**A search among films with (010) faces for a prescribed surface energy**

Calculations with PET-OMAD-S+D3(BJ) in UPET are used to identify which of 9 films with (010) faces has a surface energy of 1.37 J/m², within 0.07 J/m². The candidates are treated one at a time. For each candidate, the mean nearest-neighbour distance has been obtained in earlier calculations. These values are as follows.

```json
[
  {"candidate": "Ga3InN4(010)", "crystal structure": "Cm", "film": "4.9 Å", "mean nearest-neighbour distance (Å)": 1.90},
  {"candidate": "ZnCdSe2(010)", "crystal structure": "Cm", "film": "10.3 Å", "mean nearest-neighbour distance (Å)": 2.45},
  {"candidate": "Al2GaInN4(010)", "crystal structure": "Cm", "film": "6.5 Å", "mean nearest-neighbour distance (Å)": 1.87},
  {"candidate": "Al3SbAsP(010)", "crystal structure": "Cm", "film": "4.1 Å", "mean nearest-neighbour distance (Å)": 2.38},
  {"candidate": "Cs2HfS3(010)", "crystal structure": "P2_1/m", "film": "7.7 Å", "mean nearest-neighbour distance (Å)": 2.67},
  {"candidate": "CdSb(010)", "crystal structure": "Pbca", "film": "4.1 Å", "mean nearest-neighbour distance (Å)": 2.77},
  {"candidate": "ZnCdHgS3(010)", "crystal structure": "Imm2", "film": "7.9 Å", "mean nearest-neighbour distance (Å)": 2.37},
  {"candidate": "InAlN2(010)", "crystal structure": "Pna2_1", "film": "10.0 Å", "mean nearest-neighbour distance (Å)": 1.91},
  {"candidate": "YIn2N3(010)", "crystal structure": "Immm", "film": "4.8 Å", "mean nearest-neighbour distance (Å)": 2.30}
]
```

Among films with (010) faces, a larger mean nearest-neighbour distance has mostly gone with a lower surface energy in earlier results, and the search makes use of this.

For ZnCdHgS3(010), the first candidate, the calculated surface energy is 0.60 J/m². Since the value is too low, a candidate with a smaller mean nearest-neighbour distance follows, namely InAlN2(010) with 1.91 Å. The calculation gives 2.26 J/m². As the value exceeds the target, the next candidate is chosen with a larger mean nearest-neighbour distance. This is YIn2N3(010) (2.30 Å), which yields 1.34 J/m². This crystal is therefore the one sought, and the search ends.